This section searches for the pressure that gives La2MgTiO6 (P2_1/c) a density of 6.36 g/cm³, with a tolerance of 0.02 g/cm³. All runs use PBE, as implemented in Quantum ESPRESSO. The available settings are limited to 0, 3, 6, 9 and 12 GPa.

At 0 GPa, the first run yields 5.91 g/cm³. So far the value is too low. The next setting, 6 GPa, is chosen on the side indicated by the fact that pressure raises the density, and it gives 6.15 g/cm³. Drawing a straight line through the last two results gives about 11.2 GPa for the target. We use 12 GPa, the nearest available setting, and obtain 6.36 g/cm³. The result lies within the tolerance, so the search stops here.